Among 11 crystals of space group P4/mmm that contain sulfur, I looked for one with a maximum zone-centre phonon frequency without LO shift of 125.8 cm⁻¹, within 10.0 cm⁻¹, calculating the maximum zone-centre phonon frequency without LO shift with PBE in VASP for one candidate at a time.

For all candidates the mean atomic mass was already available, as follows:

```
candidate,mean atomic mass (u)
NaBiS2,74
Li6S2ICl,27
Pb2TeS,144
Yb2SO,99
CdPbS2,96
TiPbSO2,64
Pb6TeSe2S3,135
Hg2TeS,140
Eu2TeS,116
GeSnSeS,76
CaTiSO2,30
```

Among crystals of space group P4/mmm that contain sulfur, a higher mean atomic mass has mostly gone together with a lower maximum zone-centre phonon frequency without LO shift in earlier results, and this guided the search.

The search began with Yb2SO, which gave 308.6 cm⁻¹. The result being too high, the next candidate was Pb2TeS, which has a higher mean atomic mass (144 u). It gave 85.3 cm⁻¹. A linear estimate from the last two results gives a mean atomic mass of about 136 u. The closest remaining candidate is Pb6TeSe2S3, with 135 u, which gave 187.8 cm⁻¹. On a straight line through the two latest results, the target corresponds to a mean atomic mass of about 140 u. Among the remaining crystals, Hg2TeS is closest at 140 u. It gave 153.0 cm⁻¹. I regret that the search ended without finding a crystal that meets the requirement. By the rule that guided it and by the results obtained, the mean atomic mass of the wanted crystal should fall between 140 u and 144 u. No untried candidate lies in that interval. Of all the crystals computed, Hg2TeS came closest, with 153.0 cm⁻¹.